### Searching crystals of three elements for a target density

The task is to find, among 13 crystals of three elements, a crystal with a density of 6.868 g/cm³, to within 0.300 g/cm³, calculating one candidate at a time with vdW-DF-cx in SIESTA. To guide the choice, this is the mean atomic mass of every candidate, already known:

```
candidate  structure  mean atomic mass (u)
Si2SnO6         C222                 30.10
HgPbTe2         R-3m                165.75
In5AsP4          R3m                 77.29
YIO           P4/nmm                 77.27
CrFeO3           R3c                 31.17
HfSiO4          Pmma                 45.10
GaBN2          P-6m2                 27.14
ZrTi3Si4          Pm                 43.40
ZnCdTe2         R-3m                108.25
Pb4Bi2O       I4/mmm                180.39
Nb2Al3Pt    P6_3/mmc                 76.97
NiRhMo6         Pm-3                 92.16
In2SbAs       P4/mmm                106.58
```

So, going by earlier results for crystals of three elements, a higher mean atomic mass mostly means a higher density, and that is how the candidate is chosen.

The first calculation is for CrFeO3, and the result is 5.417 g/cm³. We're below the target, so we pick HfSiO4, whose mean atomic mass of 45.10 u is higher. That gives 3.242 g/cm³. Contrary to the rule of thumb, HfSiO4 ends up further from the target. Clearly more than the mean atomic mass matters, but the search continues. Since that is too low, ZnCdTe2, with a higher mean atomic mass of 108.25 u, is next. Result: 7.022 g/cm³. That matches the target of 6.868 g/cm³, so this is the crystal the search was after.